Setting the mean nearest-neighbour distance of MgZnSeS (R3m) through the share of Zn replaced by Cd

At what share of Zn replaced by Cd does the mean nearest-neighbour distance of MgZnSeS (R3m) come to 2.52 Å, within 0.01 Å? The runs below, done with PBE in VASP 6.6.1, answer this. I should say that runs are possible at 0, 33.3, 66.7 and 100 % and at nothing in between.

I started at 66.7 %, which gave 2.48 Å. That is too low, and from one run alone it isn't clear which way to go, so the second run was at 100 %. It gave 2.52 Å. That meets the target within the tolerance, so there was no need to go further. In all, the search used two runs.